The thickness of a film with (110) faces at which the ionisation energy of GaSb (zinc blende) equals 4.928 eV within 0.020 eV is sought. Calculations are carried out with rev-vdW-DF2 in CP2K. Prior to these calculations, all structures were relaxed with PBE. Calculations can be performed only at 4.4, 8.8, 13.2 and 17.6 Å.

The search is started at 13.2 Å, where 4.580 eV is found. This value is below the target. Since the direction of the required change cannot be inferred from a single run, a second run is made at 8.8 Å, which gives 4.637 eV. Moving on in the same direction, a run at 4.4 Å is made, giving 4.937 eV. The target is thereby met within the tolerance, so no further runs are made.